Our goal is a crystal with a formation energy of −2.89 eV/atom, within 0.10 eV/atom, among 14 crystals that contain titanium. With PBEsol in GPAW, we calculate one candidate at a time until we find one. To guide the choice, the table below lists the mean atomic mass of each candidate, which is already known.

\begin{tabular}{lr}
\hline
candidate & mean atomic mass (u) \\
\hline
TiS2 (I-42d) & 37 \\
HfTi2TaSi4 (Pm) & 71 \\
TiVO4 (Pmmm) & 27 \\
ScTiC2 (R-3m) & 29 \\
Ti4AlGaC2 (P-6m2) & 39 \\
LaScTiBiO6 (Pm) & 54 \\
TiNbSi2Ge2 (F222) & 57 \\
HfTi2NbSi8 (Pm) & 49 \\
Ti3VO8 (Cm) & 27 \\
TiTa2VGe4 (P2/m) & 94 \\
MgTiCo6C2 (P4/mmm) & 45 \\
TiPd2PtSi4 (Pm) & 71 \\
TiCdB2O6 (R-3) & 28 \\
Ti2SnO6 (C222) & 34 \\
\hline
\end{tabular}

Since earlier results for crystals that contain titanium show that those with a higher mean atomic mass mostly have a higher formation energy, we let the mean atomic mass guide our choice.

The calculation for Ti2SnO6, our first candidate, yields −2.43 eV/atom. Because the value is above the target, we look for a lower mean atomic mass and take Ti3VO8 (27 u). Its result is −2.89 eV/atom. The search among the crystals is complete, since this one meets the target of −2.89 eV/atom.